At which pressure does the Young's modulus of ZrGeO4 (I4_1/a) reach 249 GPa, within 1 GPa? This is answered here by calculations with PET-OMAD-S in UPET 0.3.1. For reference, the available settings are 0, 5, 10 and 15 GPa, and no others.

At 10 GPa, the first calculation yields 258 GPa. Since the result is too high and the direction is not yet known, the next run is at 15 GPa. It yields 265 GPa. A linear estimate based on the two most recent runs points to about 3.6 GPa. Running at the nearest setting, 5 GPa, gives 249 GPa. With this, the target of 249 GPa is reached within the tolerance, and no further runs are needed.